For Si (diamond), the biaxial strain in the (001) plane is sought at which the volume per atom equals 19.65 Å³ within a tolerance of 0.03 Å³. The calculations use PBEsol in ABINIT 10.8.3. At settings other than -2.25, -1.5, -0.75 and 0 %, no runs could be done.

Starting at -0.75 %, one obtains 19.84 Å³.

The current result is too high, and stretching a crystal usually gives it more volume. This fixes the side on which the next setting is chosen. At -1.5 % the calculation gives 19.66 Å³.

The deviation from the target is now within the tolerance, and the search is concluded.